# Screening of point defects in crystals that contain phosphorus for a given change in volume per atom

We sought the crystal among 12 point defects in crystals that contain phosphorus whose change in volume per atom is 5.3 %, within 0.1 %. The change in volume per atom was calculated for one candidate at a time with LDA in GPAW.

For each candidate, the distance to the site's neighbours has been calculated previously. The values are collected below.

```
candidate   crystal structure                                           defect  mean distance to neighbours (Å)
Al3GaP4                    Cc                                          12.5% C                             2.00
GaIn3P4                 P-43m                                         12.5% Te                             2.77
Ga6AsP5                  P3m1                                            5% Ge                             2.39
NbP                    I4_1md                        W-doped, cell of 36 atoms                             2.48
Zr2As3P                    Pm                                           25% Hf                             2.77
Ga2AsP                  P-4m2  12.5% Si, +1% biaxial strain in the (001) plane                             2.36
Ga4As3P                 P-43m                       Si-doped, cell of 32 atoms                             2.38
AlIn2AsP2                P3m1                       Si-doped, cell of 24 atoms                             2.52
InP               zinc blende                       Hg-doped, cell of 32 atoms                             2.50
TaWMo3P5                 P3m1                                           20% Se                             2.57
Al2Ga2As3P                 Pm                                         8.33% Si                             2.39
AlB3As2P2                 R3m                       Ge-doped, cell of 32 atoms                             2.06
```

For point defects in crystals that contain phosphorus, earlier results indicate that the change in volume per atom is mostly larger where the distance to the site's neighbours is larger. The choice of candidates follows this trend. The first candidate was Ge-doped AlB3As2P2, with a change in volume per atom of -0.7 %. Since the value was below the target, we chose a crystal with a larger distance to the site's neighbours. The choice was TaWMo3P5 with 20% Se, at 2.57 Å, which gave 2.5 %. To raise the result, the next candidate needed a larger distance to the site's neighbours. GaIn3P4 with 12.5% Te, with 2.77 Å, gave 5.3 %. It is therefore the crystal that was looked for. The search required three runs.